Finding the share of Al replaced by In at which ScAl3O6 (R3) reaches the wanted band gap

For ScAl3O6 (R3), I look for the share of Al replaced by In at which the band gap comes to 2.49 eV, within 0.10 eV, using LDA in GPAW with local orbitals. The geometries are those relaxed with PBEsol, a separate step with another method. The available runs cover 0, 33.3, 66.7 and 100 %, with nothing in between.

My first run is at 33.3 %. It gives 3.64 eV. Too high so far, and one point does not show which way to move. A second run at 100 % gives 2.06 eV.

A straight line through the last two runs reaches the target at about 82 %. The nearest setting available is 66.7 %, and it gives 2.50 eV. It falls within the tolerance, which ends the search after three runs.